Finding the biaxial strain in the (001) plane that gives CoCu2Ag (C2/m) a chosen Fermi velocity

The question now is at which biaxial strain in the (001) plane the Fermi velocity of CoCu2Ag (C2/m) reaches 2.77 ×10⁵ m/s, to within 0.01 ×10⁵ m/s. I answer it with PBE calculations in GPAW 26.7.0. Keep in mind that the only settings I am able to compute are 0, +1, +2 and +3 %.

To start, I take 0 % and get 3.00 ×10⁵ m/s.

My first run used a setting at one end of the range, and the value came out too high. That leaves settings on one side only, so I try +2 % next, which gives 2.85 ×10⁵ m/s.

A straight line through the last two runs reaches the target at about +3.1 %. The nearest setting available is +3 %, which gives 2.77 ×10⁵ m/s.

That is within the tolerance, so I stop here.